### Biaxial strain in the (111) plane as a route to a target minimum direct gap in Mg2OsH6 (Fm-3m)

Calculations with G0W0@PBE in VASP are used to find the biaxial strain in the (111) plane at which Mg2OsH6 (Fm-3m) has a minimum direct gap of 4.61 eV. A deviation of up to 0.01 eV is accepted. The structures come from an earlier relaxation with PBEsol. The available settings are -1.5, 0, +1.5 and +3 %, and no others can be run.

The search starts at 0 %. The result is 4.67 eV.

The value is too high. With only one run the direction is unknown, so the next run is at +1.5 %. It gives 4.61 eV. This is within the tolerance. The search is complete.